The following question is considered: at which strain along [0001] under uniaxial stress is a density of 8.61 g/cm³ obtained for AlFeBi2O6 (R3), within 0.02 g/cm³? It is answered by calculations with WC in SIESTA. The settings open to calculation are restricted to -3, -1.5, 0, +1.5 and +3 %.

The search is begun at 0 %, where 8.45 g/cm³ is obtained. Because the current result is too low and stretching a crystal usually lowers its density, the search proceeds to −1.5 %. The value found there is 8.53 g/cm³. A straight line through the last two runs reaches the target at about −3.0 %. The nearest available setting is −3 %, which gives 8.61 g/cm³. The tolerance is thereby met, and no further runs are needed.